Which pressure gives Co2Ni2RuSi10 (R3m) a lattice parameter a of 3.7738 Å, within 0.0040 Å? To find out, we calculate the lattice parameter a with PBEsol in the unnamed plane-wave code at several settings. The choice is restricted to 0, 3, 6 and 12 GPa, since these are the only settings at which a run can be made.

We begin at 6 GPa and obtain 3.7371 Å.

So far the value is too low. Physics gives a clear hint here: pressure usually shortens the lattice parameters. Following that hint, we move to 0 GPa and obtain 3.7762 Å.

This meets the tolerance, and no further runs are needed.

An exact value of 3.7738 Å would lie, by interpolation, at about 0.37 GPa.